The task is to find the biaxial strain in the (100) plane at which TaMo3TeS7 (Cm) has a density of 6.21 g/cm³, within 0.01 g/cm³, using PBE+D3(BJ) in VASP. The choice is limited to -1.5, -1, -0.5 and 0 %, since runs are possible only there.

The search starts at 0 %, which gives 6.16 g/cm³. -1 % comes next and gives 6.26 g/cm³. It was chosen because the value so far is too low and stretching a crystal usually lowers its density. A straight line through the last two runs reaches the target at about -0.50 %. The nearest available setting, -0.5 %, gives 6.21 g/cm³. The result is within the tolerance, and no further run is needed.